A wanted lattice parameter a for Co (hcp), reached by changing the share of Co replaced by Ir

Goal: the share of Co replaced by Ir at which the lattice parameter a of Co (hcp) reaches 2.726 Å, within 0.007 Å. Calculations use MACE-MPA-0 in MACE. Calculations can be done for 0, 25, 50, 75 and 100 % and for no other settings.

The search starts at 75 %, which gives 2.709 Å.
The value lies below the target. A second run at 100 % should show the direction. It gives 2.727 Å.
The value is within the tolerance. The target was 2.726 Å. Runs made: two runs.
By interpolation, the setting for exactly 2.726 Å is about 98.6 %.